## Selecting a crystal from cerium vacancies by its defect formation energy

We search 8 cerium vacancies for a crystal with a defect formation energy of 2.8 eV, accepting deviations up to 0.2 eV. Each candidate is calculated separately with PBEsol in the unnamed plane-wave code.

For each candidate, the outward shift of the neighbours is already known from previous calculations, as the table shows.

```
candidate  crystal structure                                      defect  mean outward shift of neighbours (Å)
CeAs               rock salt                Ce vacancy, cell of 31 atoms                                  0.04
LaCe2O3                P-3m1                Ce vacancy, cell of 23 atoms                                  0.10
Th2CeO6                 Immm                Ce vacancy, cell of 35 atoms                                  0.17
CeSO                    P3m1  Ce vacancy (4-fold site), cell of 35 atoms                                  0.25
CeCo2Si2              I4/mmm                Ce vacancy, cell of 24 atoms                                 -0.01
Ce2ZrS6                P-3m1                Ce vacancy, cell of 35 atoms                                  0.11
CeGaNi2As               I4mm                Ce vacancy, cell of 24 atoms                                  0.01
CeYAg2Se4               C2/m                Ce vacancy, cell of 31 atoms                                 -0.12
```

In earlier results for cerium vacancies, those with a larger outward shift of the neighbours have mostly shown a higher defect formation energy too, and the selection of candidates relies on this. We begin with the Ce vacancy in CeAs, and the calculation gives 1.9 eV. Since the result lies below the target, we turn to a crystal with a larger outward shift of the neighbours, namely the Ce vacancy in LaCe2O3 at 0.10 Å. It gives 2.8 eV. This crystal thus meets the target within the tolerance, which concludes the search after two runs.